Goal: the biaxial strain in the (10-10) plane at which the volume per atom of Si3N4 (P6_3/m) reaches 10.22 Å³, within 0.03 Å³. Calculations use SevenNet-0+D3(BJ) in SevenNet. The available settings are -2, -1, 0, +1 and +2 %. No others can be run.

First setting 0 %. The value comes out as 10.46 Å³. Current value: too high. Since stretching a crystal usually gives it more volume, the search moves toward -1 %. The run at -1 % gives 10.33 Å³. Drawing a straight line through the two latest runs points to about -1.8 %. So the next run is at -2 %, which gives 10.20 Å³. This is close enough. The search is complete after three runs.